Among 16 crystals of space group R-3m that contain oxygen, a crystal with a volume per atom of 22.7 Å³ is sought, within a tolerance of 1.0 Å³. Each candidate is calculated in turn, with SevenNet-l3i5+D3(BJ) in SevenNet. As a guide, the mean atomic mass of each candidate is tabulated below.

```
candidate    mean atomic mass (u)
Y4HfTi3O14                  40.99
Y4Hf3TiO14                  52.86
Cs2O                        93.94
Rb2Sn2O3                    65.19
GeSn3Bi4O14                 67.67
Tl2O                       141.59
Ba2SrNb2O8                  52.01
SrCa3O4                     33.98
Cs2CdS2O6                   48.94
Mg3Zn2O5                    28.37
MgZnO2                      30.42
Cs3RbO2                     86.03
Hf2Ti3O10                   44.04
BaSr2P2O8                   38.65
CuScO2                      35.12
BiOF                        81.33
```

Among crystals of space group R-3m that contain oxygen, a higher mean atomic mass has in earlier results mostly gone with a larger volume per atom, and the selection is made accordingly.

First, Cs3RbO2 was calculated, giving 33.8 Å³. The result exceeds the target. The next candidate is therefore Y4HfTi3O14, whose mean atomic mass is lower at 40.99 u. Its result was 12.1 Å³. A linear estimate from the last two results placed the target at a mean atomic mass of about 62.99 u. The nearest candidate left was Rb2Sn2O3 (65.19 u), which gave 23.2 Å³. The result matches the target of 22.7 Å³, so this is the crystal that was looked for. The search took three runs.